At which biaxial strain in the (001) plane does the mean nearest-neighbour distance of TiCu (P4/nmm) come to 2.5833 Å, to within 0.0020 Å? Calculations with PET-OMAD-S in UPET 0.3.1 are used to answer this. Calculations are available only at the following settings: 0, +0.75, +1.5 and +2.25 %.

At 0 %, the initial calculation yields 2.5648 Å.

So far the result is too low. It is known that stretching a crystal usually moves its atoms apart. The search therefore moves to +1.5 %, which yields 2.5845 Å. This lies within the tolerance around the target of 2.5833 Å, and the search ends after two runs.